The aim is to find the biaxial strain in the (110) plane that brings the volume per atom of MnSe (I-4m2) to 24.116 Å³, within 0.030 Å³. This is done by a sequence of calculations with PBE in VASP. The settings open to calculation are restricted to -3.6, -2.4, -1.2 and 0 %.

A value of 24.498 Å³ results from the first run, at 0 %. Because the current result is too high and stretching a crystal usually gives it more volume, the search proceeds to -2.4 %. The value found there is 24.100 Å³. This is within the tolerance, and the search ends. Interpolation between the runs places the exact value of 24.116 Å³ at about -2.30 %.